Using the biaxial strain in the (100) plane to bring the volume per atom of PdPtSi2 (P2_1/m) to a chosen value

The question was at which biaxial strain in the (100) plane the volume per atom of PdPtSi2 (P2_1/m) would reach 14.54 Å³, within 0.02 Å³, and we answered it with r2SCAN calculations in VASP. Only the settings -3, -2, -1 and 0 % are admissible for the calculations.

At 0 %, the starting point, the calculation gave 14.96 Å³. Since stretching a crystal usually gives it more volume, and our value was too high, we went to -1 % next. It came out at 14.80 Å³. The linear estimate from the last two runs put the target at about -2.6 %, so we went to -3 %, the nearest available setting. That gave 14.55 Å³. This was close enough to 14.54 Å³, so no further runs were needed.